### Searching single layers for a wanted electron affinity

Using PBE+D3(BJ) in GPAW 26.7.0, we calculate the electron affinity of 11 single layers one by one until we find an electron affinity of 3.961 eV within 0.080 eV.

Before starting, it helps to collect what earlier calculations tell us about the band gap of each candidate:

```
candidate   band gap (eV)
SbI3                2.192
Ta2S5               0.263
AlCuI4              0.535
Li2ReCl6            1.238
YBiI6               3.079
NaGeI3              2.810
BiBr3               2.958
ZrHf2Se3S3          0.664
ZrGeTe4             0.624
MgZnBr4             3.518
Zr2Hf3S10           1.120
```

In earlier work on single layers, crystals with a larger band gap mostly had a smaller electron affinity. We rely on this trend, within single layers, to pick the next candidate.

1. The first calculation, for AlCuI4, gives 4.157 eV.
2. The value exceeds the target. Next is ZrHf2Se3S3, with a larger band gap, namely 0.664 eV. The calculation gives 5.102 eV.
3. This is a step in the wrong direction: ZrHf2Se3S3 moved away from the target even though the band gap suggested otherwise. We carry on. Since the result is too high, the next candidate has a larger band gap. SbI3, with 2.192 eV, gives 3.892 eV.

We have found the crystal we were looking for, after three runs.